The question was at which biaxial strain in the (010) plane the band gap of Si2GeSn3N8 (Pm) reaches 1.15 eV, within 0.02 eV. We answered it with optB88-vdW calculations in SIESTA. The crystal structures had been relaxed with PBEsol before these calculations. Runs were only possible at -1.5, -0.75, 0, +0.75 and +1.5 %.

At 0 %, the first calculation gave 1.24 eV. Because the value was too high and one run gave no direction, we made a second run at −0.75 %. It came out at 1.33 eV. Following a straight line through the last two points, the target should be reached near +0.75 %. We used +0.75 %, the nearest available setting, and obtained 1.14 eV. The value was within the tolerance, so we stopped after three runs.